The search covers 8 crystals of space group C222. The goal is a minimum direct gap within 0.09 eV of 2.28 eV, computed with PBEsol in ABINIT 10.8.3 for one candidate after another. The table lists the formation energy of each candidate, taken from earlier calculations.

```
candidate  formation energy (eV/atom)
Sr2YTaF12                     −3.7500
Ba2YTaF12                     −3.7410
HfTi3O8                       −3.2487
Ti2SnO6                       −2.4371
SnC2O6                        −0.8639
Ge2SnO6                       −1.4604
Ca2YTaF12                     −3.7126
YTaPb2F12                     −3.1388
```

Among crystals of space group C222, a higher formation energy has mostly gone with a smaller minimum direct gap in earlier results, and the search uses this. The first calculation, for Ca2YTaF12, gives a minimum direct gap of 4.55 eV. Since the value exceeds the target, we pick Ge2SnO6, with a higher formation energy of −1.4604 eV/atom. Its result is 2.55 eV. By a linear estimate, the target corresponds to a formation energy of about −1.1564 eV/atom. The next candidate is SnC2O6, nearest at −0.8639 eV/atom, which gives 2.37 eV. This crystal is the match, and the search concludes.